# On the choice of share of Si replaced by Ge that gives VCoSi (half-Heusler) a desired band gap

For VCoSi (half-Heusler), the aim is to find the share of Si replaced by Ge at which the band gap comes to 0.499 eV within 0.004 eV. Calculations with PBEsol, carried out in GPAW, settle the matter. At our disposal are runs at the settings 0, 25, 50, 75 and 100 % and at no others, and it is within this set that the answer has to be found.

A first calculation at 50 % yields 0.553 eV.

The result exceeds the target. With only one run it is not yet known which way the setting should change, so a second run follows at 25 %, and it yields 0.500 eV. With 0.500 eV at 25 %, the target of 0.499 eV is met, and the search ends after two runs.